This search looks among 10 crystals that contain fluorine for a transverse speed of sound of 2.251 km/s within 0.050 km/s. Candidates are taken one by one, and each is calculated with SevenNet-l3i5+D3(BJ) in SevenNet.

The following table collects the mean nearest-neighbour distance of the candidates, as obtained in earlier calculations.

```
candidate,structure,mean nearest-neighbour distance (Å)
Na2InH4O4F,P4/nmm,1.366
BaHgAsF,P4/nmm,2.753
Li2TaOF5,P3_1,1.934
MgZnF4,I4_1md,2.009
MgZn3F8,Immm,2.018
BaSr3Cl4F4,I4mm,2.712
BaSrCl2F2,Imma,2.739
Mg3ZnF8,Immm,2.000
LiCd5O3F5,R3m,2.155
Ba3SrCl4F4,I4mm,2.763
```

The choice is guided by earlier results for crystals that contain fluorine, in which a larger mean nearest-neighbour distance mostly goes with a lower transverse speed of sound.

First, MgZn3F8 is calculated, with a result of 2.857 km/s. Since the result is above the target, the next candidate should have a larger mean nearest-neighbour distance. We choose BaSr3Cl4F4 (2.712 Å), which gives 2.321 km/s. Because the last result is too high, the next choice is Ba3SrCl4F4, a crystal with a larger mean nearest-neighbour distance (2.763 Å). It gives 2.025 km/s. The value is too low. BaSrCl2F2, whose mean nearest-neighbour distance is smaller at 2.739 Å, comes next and gives 2.131 km/s. After four runs, we stop the search without having found the crystal we were looking for. The rule we followed, together with the values obtained so far, places the wanted mean nearest-neighbour distance between 2.712 Å and 2.739 Å. No candidate left on the list lies in that interval. The nearest value we obtained was 2.321 km/s, for BaSr3Cl4F4.